The task is to find, among 13 crystals that contain molybdenum, one with a Fermi velocity of 7.3 ×10⁵ m/s within 0.1 ×10⁵ m/s. The Fermi velocity is calculated with PBE in GPAW, candidate by candidate. Structures come from an earlier relaxation with PBEsol. Known mean atomic masses of the candidates:

| candidate | structure | mean atomic mass (u) |
|---|---|---|
| Ti2AlMo | Heusler | 54.7 |
| RhMo | WC type | 99.4 |
| AlIrMo2 | P4/mmm | 102.8 |
| TaMoN | P3m1 | 97.0 |
| TiMoSi | P3m1 | 57.3 |
| FeMo | Cmme | 75.9 |
| WMo3 | Immm | 117.9 |
| VMo3 | Cmmm | 84.7 |
| NbMoN2 | Pmm2 | 54.2 |
| ZrMoN2 | P-6m2 | 53.8 |
| MgFeCuMo | P4mm | 59.9 |
| HfMoN | P3m1 | 96.1 |
| NbMoN | P3m1 | 67.6 |

For crystals that contain molybdenum, earlier results link a higher mean atomic mass mostly to a higher Fermi velocity. The next candidate is chosen accordingly.

Starting with AlIrMo2, we obtain a Fermi velocity of 2.7 ×10⁵ m/s. This is too low, so next is a crystal with a higher mean atomic mass: WMo3, with 117.9 u. It gives 7.3 ×10⁵ m/s. This is the crystal that was looked for, and the search ends.